At which biaxial strain in the (001) plane does the minimum direct gap of AlN (zinc blende) come to 4.02 eV, within 0.02 eV? This is answered with calculations in the unnamed plane-wave code, using PBE. Runs can be carried out at -1.6, -0.8, 0, +0.8 and +1.6 % and at no other settings.

At 0 %, the first run gives 3.99 eV. The first value lies below the target. One run cannot tell which way to move. A second run at +1.6 % gives 3.77 eV. The last step went the wrong way. The next run is at -0.8 %, on the other side. It gives 4.03 eV. This value is close enough to 4.02 eV. The search ends after three runs.